Adjustment of biaxial strain in the (001) plane to reach the required density of Ti3N2O3 (Cmc2_1)

The task was to find the biaxial strain in the (001) plane at which the density of Ti3N2O3 (Cmc2_1) reached 3.85 g/cm³, within 0.01 g/cm³. This was determined with PET-OMat-S calculations in UPET. The calculations could be set up at 0, +0.8, +1.6 and +2.4 % and at no other settings.

A first calculation at +1.6 % returned 3.81 g/cm³.

Because stretching a crystal usually lowers its density, and because the value so far was too low, the search continued with +0.8 %. This run gave 3.85 g/cm³.

This was within the tolerance, and the search ended after two runs.